**In search of the right share of Mg replaced by Zn: the band gap of MgTe (wurtzite)**

The aim here is to find the share of Mg replaced by Zn at which MgTe (wurtzite) attains a band gap of 2.3 eV, to within 0.1 eV. The answer comes from calculations with PBEsol, run in VASP. Before these calculations, the structures were relaxed with a different method, PBE. Calculations are available only at the following settings: 0, 25, 62.5, 75 and 100 %.

Starting at 25 % gives a value of 1.8 eV. The value falls short of the target. Since one point alone gives no direction, a further run follows at 75 %, yielding 1.2 eV.

The step took the value further from the target, so 0 %, on the opposite side, is tried next. It returns 2.3 eV. With this result inside the tolerance, the search is complete after three runs.